We looked for the strain along [11-20] under uniaxial stress that brings the volume per atom of CdH2O2 (P-3m1) to 10.14 Å³ (tolerance 0.01 Å³), calculating with rev-vdW-DF2 in VASP 6.6.1. The settings open to us are limited to 0, +1.5, +3 and +4.5 %.

At 0 % the result is 10.04 Å³. Because stretching a crystal usually gives it more volume, a result that is too low calls for a move towards +1.5 %. That run gives 10.09 Å³. The last two points, joined by a straight line, meet the target at about +3.0 %. We used +3 %, the nearest setting, which gives 10.14 Å³. That meets the tolerance, and the search finishes after three runs.